Among 13 crystals of space group Imm2, we looked for a formation energy of −0.286 eV/atom to within 0.050 eV/atom, calculating one candidate at a time with r2SCAN in GPAW.

From earlier calculations we had the following values of volume per atom for the candidates.

| candidate | volume per atom (Å³) |
|---|---|
| B3PN2 | 7.7 |
| TiTaNbN3 | 10.3 |
| GeSb2Te3Se | 31.6 |
| CoNiPtSi6 | 13.8 |
| Hf2Ti2NbC5 | 11.4 |
| Ge3C | 17.0 |
| SiGe9 | 22.6 |
| KRu2BiO6 | 12.1 |
| Al2GaSb3 | 29.2 |
| Hf2AlC | 15.6 |
| Al5AsP4 | 21.0 |
| Ti3MoN2 | 12.5 |
| ZrHfW2Mo2 | 18.2 |

For crystals of space group Imm2, earlier results indicated that the formation energy is mostly higher where the volume per atom is larger. The choice was guided by this.

The search began with CoNiPtSi6. Its formation energy was −0.402 eV/atom. This was too low, so a crystal with a larger volume per atom came next: Hf2AlC, whose volume per atom is 15.6 Å³. It gave −0.309 eV/atom. The result was within the tolerance, and the search ended with this crystal.